The aim is to find the strain along [001] under uniaxial stress that brings the volume per atom of AlInP2 (P-4m2) to 23.782 Å³, with a tolerance of 0.007 Å³. Runs were done with GFN1-xTB in tblite 0.8.0. Apart from -1, -0.5, 0, +0.5 and +1 %, no settings are accessible to the runs.

At 0 %, a value of 23.751 Å³ is obtained.
The value so far is too low. Since stretching a crystal usually gives it more volume, the next run uses +0.5 %, which gives 23.785 Å³.
That lies within the tolerance, and no further runs were needed.